At which shear strain between [100] and [010] does the mean nearest-neighbour distance of GaAlSb2 (Cm) reach 2.6898 Å, within 0.0006 Å? This is answered here by calculations with PBE in VASP 6.6.1. The data set covers the settings 0, +2.25, +4.5 and +6.75 % and no others.

We begin at 0 %, where the calculation gives 2.6930 Å. The search began at one boundary of the settings, where the value proved too high. Moving to the only side left, it tries +4.5 % and finds 2.6847 Å. A linear estimate from the last two results puts the target near +1.7 %. We run the closest available setting, +2.25 %, and obtain 2.6896 Å. The value is within the tolerance, which completes the search after three runs.